Goal: an entropy at 298 K of 44 J/(K·mol of atoms) for ZnS (zinc blende), within 1 J/(K·mol of atoms), by tuning the share of Zn replaced by Hg. Calculations: PBEsol in VASP. For this, I am restricted to runs at 0, 25, 50, 75 and 100 %.

The first run, at 25 %, gives 33 J/(K·mol of atoms). The value is below the target. To find out which way to move, I ran 75 %, which gives 40 J/(K·mol of atoms). The last step went the right way but not far enough, so I went further, to 100 %. It gives 44 J/(K·mol of atoms). Close enough to 44 J/(K·mol of atoms). Search done.